**ZnS (R3m): setting the volume per atom with the strain along [11-20] under uniaxial stress**

The question here is at which strain along [11-20] under uniaxial stress the volume per atom of ZnS (R3m) reaches 19.863 Å³, within 0.010 Å³. We answer it with r2SCAN calculations in the unnamed plane-wave code. The available settings are limited to 0, +1.2, +2.4 and +3.6 %.

The first calculation is done at 0 %. It comes out at 19.583 Å³.

Our current value is too low, and stretching a crystal usually gives it more volume. The search therefore moves to +2.4 %, which gives 19.771 Å³.

A straight line through the last two runs reaches the target at about +3.6 %. The nearest setting available is +3.6 %, which gives 19.858 Å³.

The result is close enough to the target, so we are done after three runs.

All the runs from this section are collected in the following table, in the order in which they were done.

| strain (%) | volume per atom (Å³) |
|---|---|
| 0 | 19.583 |
| 2.4 | 19.771 |
| 3.6 | 19.858 |